We ask at which thickness of a film with (100) faces the mean nearest-neighbour distance of CsAuBr3 (I4/mmm) reaches 2.747 Å, within 0.002 Å, and answer this with PET-OMat-S calculations in UPET 0.3.1. Runs are available at 4, 7.9, 11.9 and 15.9 Å and at no other settings.

A first run at 4 Å returns 2.721 Å. Because the first run was already at a limit of the range and came out too low, the remaining choices all fall on one side. 11.9 Å was next in line and produced 2.755 Å. Since the target falls between the values obtained at 4 Å and 11.9 Å, the next run was placed at 7.9 Å, which yields 2.746 Å. That result lies within the tolerance, and no further runs were needed. The search took three runs in total.